Which strain along [001] under uniaxial stress puts the density of HfSeS (P2_1/m) where I want it

Goal: a density of 6.89 g/cm³ for HfSeS (P2_1/m), within 0.01 g/cm³, by tuning the strain along [001] under uniaxial stress. Calculations: PBE+D3(BJ) in VASP. My runs have to be done at one of -1.6, -0.8, 0, +0.8 and +1.6 %.

Run 1 at 0 %: 6.96 g/cm³. The current value is too high, and stretching a crystal usually lowers its density. That points me to +0.8 %, which came out at 6.92 g/cm³. The last two runs, joined by a straight line, point to about +1.40 %. The closest I can take is +1.6 %, which gives 6.89 g/cm³. This is within tolerance, so the search ends after three runs.

All runs from this entry, in the order I carried them out, are in the table below.

```
strain (%)	density (g/cm³)
0	6.96
0.8	6.92
1.6	6.89
```